The aim here is to find the share of Si replaced by Ge at which WSi2 (I4/mmm) has a lattice parameter c of 8.021 Å, give or take 0.020 Å, using calculations with PBE in GPAW. Only certain settings are open to the calculations here, namely 0, 33.3, 66.7, 83.3 and 100 %.

Starting at 66.7 %, we obtain 8.145 Å. Too high, then. Since one result says nothing about the direction of change, a further run follows at 0 %, producing 7.875 Å.

Drawing a straight line through the two most recent results puts the target near 36 %. We run at 33.3 %, the closest setting on offer, and get 8.009 Å. That lies within the tolerance, and no further runs are needed.